Search over pressure for a target effective electron mass of NaS (P6_3/mmc)

The target is an effective electron mass of 0.54 mₑ for NaS (P6_3/mmc), with a tolerance of 0.01 mₑ. The setting varied is pressure, and each point is calculated with PBEsol in FLEUR MaX-R8.1. The crystal structures had been relaxed with PBE before these calculations. Runs are restricted to 0, 2, 4 and 6 GPa, with no intermediate settings possible.

A first calculation at 2 GPa returns 0.47 mₑ. The value is below the target. To see the direction of change, the next run is at 4 GPa, which gives 0.51 mₑ. A straight line through the two latest results crosses the target at roughly 5.5 GPa. With 6 GPa as the nearest available setting, the run gives 0.54 mₑ. That matches the target of 0.54 mₑ within the tolerance, and the search stops here.